## The density of SrCu2O3 (Cmmm) as a function of pressure

The aim is to find the pressure that brings the density of SrCu2O3 (Cmmm) to 5.60 g/cm³ within 0.01 g/cm³, using r2SCAN calculations performed in the unnamed plane-wave code. The available runs are restricted to the settings 0, 1.5, 3 and 4.5 GPa.

The initial run is made at 0 GPa and gives 5.51 g/cm³. As the current value is too low and pressure raises the density, the search moves to 1.5 GPa. The result there is 5.60 g/cm³. This meets the target within the tolerance, and the search is concluded.